So here's the problem: for GeSnSe2 (R-3m), what strain along [1-100] under uniaxial stress gives a volume per atom of 23.986 Å³, to within 0.010 Å³? We'll work it out with LDA calculations in SIESTA. We can only run the calculation at a fixed set of settings, namely -0.75, 0, +0.75 and +1.5 %.

The first run, at 0 %, gives 24.061 Å³.
The current value is too high. It is known that stretching a crystal usually gives it more volume. Following that, the next setting is -0.75 %, with a result of 23.986 Å³.
So the result falls within the tolerance, and the search is finished after two runs.